At which biaxial strain in the (0001) plane does the band gap of Al3SbAs2 (P3m1) come to 1.747 eV, within 0.008 eV? Calculations with PBE0@PBE, carried out in GPAW 26.7.0, are used to answer this. Before these calculations, the structures were relaxed with r2SCAN. Calculations can be carried out only at the following settings: -1, -0.5, 0, +0.5 and +1 %.

The search begins at 0 %, where the result is 1.720 eV. The result lies below the target, and one run alone does not indicate the direction of change. A second run at +1 % gives 1.635 eV. A linear estimate from the last two results places the target at about −0.32 %. The closest setting available, −0.5 %, gives 1.762 eV. No available setting meets the target of 1.747 eV. The neighbouring settings −0.5 % and 0 % bracket it, yet both results fall outside the tolerance. The nearest is −0.5 %, at 1.762 eV, and linear interpolation between the two places the target at about −0.32 %.